## A search over the biaxial strain in the (001) plane for a wanted band gap of HfTiO4 (I-4m2)

We look for the biaxial strain in the (001) plane that brings the band gap of HfTiO4 (I-4m2) to 2.639 eV within 0.010 eV, calculating with r2SCAN in GPAW 26.7.0. Within this protocol, a run can be made at each of 0, +0.8, +1.6 and +2.4 %, and at no setting outside this list.

Run 1 is made at +0.8 %. It gives 2.565 eV. Since the result is too low and the direction of change is not yet known, a second setting, +2.4 %, is tested. It gives 2.441 eV.

Assuming a straight-line dependence through the last two runs, the target would be met at about -0.15 %. At 0 %, the nearest available setting, the result is 2.636 eV. This value satisfies the tolerance, so the protocol stops at this point.